The question was which of 11 crystals of two elements reaches a minimum direct gap of 0.53 eV within 0.10 eV, and we answered it by calculating one candidate at a time with PBE+SOC in FLEUR. Before the calculations, the structures were relaxed with a different method, PBEsol.

We already had the mean atomic mass of each candidate, listed here.

| candidate | mean atomic mass (u) |
|---|---|
| Mg3As2 (P-3m1) | 44.55 |
| SrS (rock salt) | 59.84 |
| ZrO2 (I4_1/amd) | 41.07 |
| CdTe (zinc blende) | 120.00 |
| CdS (zinc blende) | 72.23 |
| HfO2 (P4_2/mnm) | 70.16 |
| TlBr (rock salt) | 142.14 |
| CdSe (zinc blende) | 95.69 |
| AlN (rock salt) | 20.49 |
| GeO2 (rutile) | 34.88 |
| K2Se (antifluorite) | 52.39 |

For crystals of two elements, earlier results show a smaller minimum direct gap mostly where the mean atomic mass is higher, so this trend guides the search.

1. The first candidate is Mg3As2, whose minimum direct gap comes out as 0.95 eV.
2. Too high, so a higher mean atomic mass was needed next. K2Se, with a mean atomic mass of 52.39 u, yields 2.28 eV.
3. The outcome for K2Se runs against the rule of thumb, showing that the mean atomic mass does not account for everything. The search continued. Since the result is too high, we chose CdSe, whose mean atomic mass is higher at 95.69 u, and obtained 0.48 eV.

That is close enough to the target, 0.53 eV, and the search ends with this crystal after three runs.